### Which of the crystals that contain zinc has the minimum direct gap we need

Here is how I searched 15 crystals that contain zinc for a minimum direct gap of 1.309 eV, to within 0.200 eV. Each candidate was calculated separately with HSE03 in VASP. Before these calculations I had relaxed the crystal structures with r2SCAN. Here are the candidates with their mean atomic mass, which I had beforehand:

```
candidate          structure  mean atomic mass (u)
ScZn4AlO7           P6_3/mmc                    34
ZnSnSb2                I-42d                   107
Zn3CdHgSe5              Imm2                    90
ZnHg3Se2S2                Cm                   111
MgZnO2                   R3m                    30
ZnAlInO4                Imma                    39
ZnHgTeSe                P3m1                   118
Zn4CdSe2S3               R3m                    63
ZnSO4                  F-43m                    27
Zn5TeSeS3               Imm2                    63
CsZnF3      cubic perovskite                    51
ZnPb3Se2S2                Cm                   114
ZnO                rock salt                    41
Zn4AlInO7           P6_3/mmc                    40
Mg2ZnCdO4             P4/mmm                    36
```

Earlier results for crystals that contain zinc show that those with a higher mean atomic mass mostly have a smaller minimum direct gap, so I used that to guide my choice.

1. For ZnAlInO4, my first calculation, I got 3.607 eV.
2. That was too high. I tried Zn3CdHgSe5 next, with a mean atomic mass of 90 u, which is higher, and found 1.278 eV.

So this one fits, and I did not need to look further.